Task: find the biaxial strain in the (001) plane at which CoWP (Pnma) has an in-plane stress of 5.3 GPa ± 1.0 GPa, using PET-OMat-S in UPET. No setting other than -2.4, -1.2, +1.2 and +2.4 % can be run.

The first run, at -1.2 %, gives -5.0 GPa.

The value so far is too low. Since more stretching needs more tensile stress, the next setting is +1.2 %, which gives 5.0 GPa.

After two runs, the search ends at +1.2 % with 5.0 GPa, which meets the target of 5.3 GPa.